We seek, among 15 crystals of space group Amm2 that contain bromine, one whose minimum direct gap is 0.923 eV within 0.100 eV, calculating the minimum direct gap of one candidate at a time with PBEsol in VASP. Earlier calculations give the following values of formation energy for the candidates.

| candidate | formation energy (eV/atom) |
|---|---|
| K2PtI3Br | −1.09 |
| Cs2CdSnBr5Cl | −1.38 |
| Cs2BaSnBr5Cl | −1.74 |
| In2IBr | −0.65 |
| CsPbBr3 | −1.42 |
| Li2BrCl | −1.68 |
| In2BrCl | −0.76 |
| NaLiB2Br8 | −0.96 |
| Cs2SnPbBr5Cl | −1.40 |
| Ag2BrCl | −0.37 |
| Na2PdBr3Cl | −1.16 |
| SnH5CBr3N2 | −0.55 |
| Ag2IBr | −0.28 |
| K2PdBr3Cl | −1.32 |
| Cs2PdBr3Cl | −1.37 |

Trend for crystals of space group Amm2 that contain bromine from earlier results: higher formation energy, mostly smaller minimum direct gap. The candidates are chosen accordingly. For Ag2BrCl, the first candidate, the minimum direct gap is 1.382 eV. Too high, so a crystal with a higher formation energy is next: Ag2IBr, with formation energy −0.28 eV/atom. It gives 0.886 eV. This crystal is the one sought, and the search ends.